**Finding the pressure that gives Si2GeN4 (Pm) a chosen band gap**

This part searches for a value of the pressure that brings the band gap of Si2GeN4 (Pm) to 3.90 eV. Results within 0.01 eV count as a match. The method is PBEsol, and the program is VASP 6.6.1. Results can be computed for 0, 1.5, 3, 4.5 and 6 GPa, but not for any other setting.

At 0 GPa, the first run gives 3.66 eV. The first result, taken at the outermost setting, was under the target. The search can only move one way from there, so 1.5 GPa followed, giving 3.73 eV. A linear estimate from the last two runs puts the target near 5.1 GPa. The closest setting I can use is 4.5 GPa. The result there is 3.85 eV. Following a straight line through the last two points, the target lies near 5.7 GPa. The next run is therefore at 6 GPa. It gives 3.91 eV. This is within the tolerance. The search is complete.